### The estimated Vickers hardness across crystals that contain aluminium: a search for a set value

Among 8 crystals that contain aluminium, one with an estimated Vickers hardness of 4.11 GPa to within 0.09 GPa is sought. Candidates are calculated one after another, using SevenNet-l3i5 in SevenNet. Values of formation energy for the candidates, as obtained in earlier calculations, are collected below.

| candidate | structure | formation energy (eV/atom) |
|---|---|---|
| AlIn2SbAs2 | Imm2 | -0.2345 |
| AlIn4Sb5 | R3m | -0.1175 |
| AlGaIn2Sb4 | R3m | -0.1178 |
| Al2In2As3P | Amm2 | -0.3804 |
| AlGa3In2As6 | P3m1 | -0.3145 |
| AlGa4SbAs3P | Cm | -0.3370 |
| AlGa4AsP4 | R3m | -0.4486 |
| Al4Sb2AsP | R3m | -0.3190 |

Earlier results show that for crystals that contain aluminium the estimated Vickers hardness is mostly lower when the formation energy is higher. The choice of candidates follows this trend.

The first candidate is Al2In2As3P, with a calculated estimated Vickers hardness of 4.37 GPa. This is above the target, so a crystal with a higher formation energy is taken next: AlGa4SbAs3P, with a formation energy of -0.3370 eV/atom. It gives 4.57 GPa. The result for AlGa4SbAs3P moved away from the target, contrary to the rule of thumb, so the formation energy alone does not determine the outcome. The search continues. With the value too high, the next choice is AlGa3In2As6, whose formation energy of -0.3145 eV/atom is higher. The calculation gives 4.11 GPa. With this result the target of 4.11 GPa is met within the tolerance, and the search among the crystals ends here.